My aim was a crystal with a band gap of 3.219 eV, within 0.200 eV, chosen from 10 crystals that contain barium. I calculated each candidate's band gap in turn with PBE in GPAW 26.7.0. The structures themselves come from an earlier relaxation with PBEsol.

The table gives the mean atomic mass of each candidate, which I knew beforehand:

| candidate | structure | mean atomic mass (u) |
|---|---|---|
| Ba2ZrO4 | I4/mmm | 61 |
| BaAg2Pb | R-3m | 140 |
| BaCdAs2O7 | P-1 | 47 |
| BaZrP2O8 | P-3m1 | 35 |
| BaCuP | P6_3/mmc | 77 |
| BaSrOsO4 | I4mm | 68 |
| BaHfAl2O6 | R32 | 47 |
| BaIr2Bi2 | I4/mmm | 188 |
| Ba2CuWO6 | P4/mmm | 62 |
| BaGaBO3F2 | P6_3/m | 38 |

To pick the next candidate, I leaned on a pattern seen in earlier results for crystals that contain barium: where the mean atomic mass is higher, the band gap is mostly smaller.

1. The search opens with BaAg2Pb, whose band gap turns out to be 0.000 eV.
2. Since the value is too low, I chose Ba2CuWO6, with a mean atomic mass of 62 u, which is lower. The result is 0.000 eV.
3. The value is too low, so the next candidate has a lower mean atomic mass: BaZrP2O8, at 35 u, giving 4.021 eV.
4. By a straight line through the last two points, the target should lie at a mean atomic mass near 40 u. I chose BaGaBO3F2 (38 u) and got 5.372 eV.
5. The rule of thumb failed for BaGaBO3F2, whose result moved away from the target. So the mean atomic mass is only part of the picture, and I continued. Since the value is too high, I chose Ba2ZrO4, with a mean atomic mass of 61 u, which is higher. The result is 3.117 eV.

This is the crystal I was looking for, and the search ends after five runs.